### NbGe2B (R3m): finding the pressure that gives the wanted volume per atom

Which pressure brings the volume per atom of NbGe2B (R3m) to 14.01 Å³, give or take 0.09 Å³? The calculations below, done with PBEsol in VASP 6.6.1, settle it. Keep in mind that calculations could only be done for 0, 5, 10, 15 and 20 GPa.

First try: 0 GPa, which gives 15.04 Å³.

Here the physics helps: pressure lowers the volume per atom. With the current value too high, the search moves to 5 GPa, giving 14.49 Å³.

Linearly, the last two runs point to about 9.4 GPa. I used 10 GPa, the nearest setting, and got 14.04 Å³.

That matches 14.01 Å³ within tolerance, so the search is done.

Here are all the runs described above, in the order I made them:

```json
[
  {"pressure (GPa)": 0, "volume per atom (Å³)": 15.04},
  {"pressure (GPa)": 5, "volume per atom (Å³)": 14.49},
  {"pressure (GPa)": 10, "volume per atom (Å³)": 14.04}
]
```